This study identifies, by calculation, the biaxial strain in the (10-10) plane required for the minimum direct gap of ZnCO3 (R-3c) to equal 4.423 eV within 0.020 eV. All runs use PBE as implemented in GPAW 26.7.0. The search is restricted to the discrete settings -3, -1.5, 0, +1.5 and +3 %.

A first run is performed at 0 % and gives 4.538 eV. The value so far is above the target. To establish the direction of change, a second run is made at -1.5 %, returning 4.578 eV. The last two runs, joined by a straight line, indicate a setting of about +4.3 %. The nearest available choice is +3 %, returning 4.269 eV. As the target is enclosed by the runs at 0 % and +3 %, we proceed to +1.5 %, between them, and obtain 4.413 eV. The target is reproduced within the tolerance, and the search terminates at this point.